## Selecting one of the crystals that contain gallium by its band gap

A band gap of 0.4 eV, within 0.1 eV, is sought among 12 crystals that contain gallium. Candidates are calculated one after another with LDA in SIESTA 5.4.2. The geometries come from an earlier relaxation with PBE.

The mean atomic mass of each candidate is already known. It is listed below.

```
candidate               mean atomic mass (u)
Al2GaInN4 (Cm)                          36.8
Ga3InSb4 (R3m)                         101.4
AlGaSbAs (I2_12_12_1)                   73.3
Al2GaAsP2 (P3m1)                        43.4
GaIn2Sb3 (I-4m2)                       110.8
Al2GaIn3Cu6O12 (P-31m)                  43.4
Al2GaN3 (R3)                            27.6
AlGa4InN6 (Cm)                          42.1
ScAlGaN3 (I4mm)                         30.6
Al5GaSb2As4 (P1)                        62.3
Al2Ga2SbAs3 (Fmm2)                      67.5
Ga3InO6 (Cm)                            42.0
```

In crystals that contain gallium, the mean atomic mass and the band gap mostly move in opposite directions, as earlier results show. Those with a higher mean atomic mass thus tend to have a smaller band gap. This guided the search.

1. The first calculation, for Al2GaInN4, gives 1.9 eV.
2. The result is too high. The next crystal, AlGaSbAs, has a higher mean atomic mass of 73.3 u. It yields 0.4 eV.

The value for AlGaSbAs is 0.4 eV, which meets the target of 0.4 eV. Two runs were needed.